For Ga4TeSe2S (P3m1), the biaxial strain in the (0001) plane is to be found at which the mean nearest-neighbour distance equals 2.4421 Å within 0.0020 Å. Runs are made with PET-MAD-S 1.6+D3(BJ) in UPET. Runs are limited to the following settings: -1.5, 0, +1.5 and +3 %.

A first calculation is made at 0 %, with the result 2.4553 Å.

Because stretching a crystal usually moves its atoms apart, a value that is too high indicates on which side the search should continue. Accordingly, −1.5 % is tried next, and 2.4432 Å is obtained.

The result agrees with the target, 2.4421 Å, to within the tolerance. The search is therefore stopped.